At what strain along [0001] under uniaxial stress does the band gap of MgZnCdO3 (P3m1) come to 0.49 eV, within 0.01 eV? Calculations with PBE+D3 in SIESTA 5.4.2 will settle this. It is worth stating the constraint explicitly: the only settings available for runs are 0, +1.5, +3 and +4.5 %.

The first calculation is done at 0 %. It gives 0.57 eV. With the first run at one end of the range and its value too high, there is only one direction left to search. +1.5 % comes next and yields 0.53 eV. Treating the last two runs as lying on a straight line, the target falls at about +3.0 %. At +3 %, the nearest available setting, we find 0.49 eV. This result is within the tolerance, so the search is finished.

For reference, all of these runs are collected here in the order they were carried out.

| strain (%) | band gap (eV) |
|---|---|
| 0 | 0.57 |
| 1.5 | 0.53 |
| 3 | 0.49 |